Here is our question. At which pressure does the volume per atom of AlB3N4 (Pmm2) reach 9.601 Å³, within 0.030 Å³? We answer it with LDA calculations in CP2K 2026.2. Only the following settings can be chosen for a run: 0, 0.5, 1 and 2 GPa.

First we try 0 GPa. We obtain 9.656 Å³.
The current value is too high. Here the physics helps, since pressure lowers the volume per atom. The next setting is therefore 0.5 GPa. It gives 9.502 Å³.
The settings 0 GPa and 0.5 GPa are neighbours. The target of 9.601 Å³ lies between their results. Neither result is within the tolerance, though. The closer one is 0 GPa, with 9.656 Å³. A straight line between the two results reaches the target at about 0.18 GPa.